We search for the share of Cl replaced by Br that sets the mean nearest-neighbour distance of CsPbCl3 (cubic perovskite) to 3.155 Å within 0.010 Å. Each run uses PBEsol in VASP 6.6.1. Calculations are available only at 0, 33.3, 66.7 and 100 %.

We begin with 100 %, which gives 3.185 Å. The first run used a setting at one end of the range and gave a value that is too high. Only settings on one side remain. The next run therefore uses 33.3 %, which gives 3.070 Å. The target lies between the results at 33.3 % and 100 %, so the next run is at 66.7 %, between the two. It gives 3.113 Å. Between 66.7 % and 100 %, two neighbouring settings, the result passes the target of 3.155 Å. Both results lie outside the tolerance. With 3.185 Å, 100 % is the closer of the two. The target would be reached at roughly 86 % on a straight line.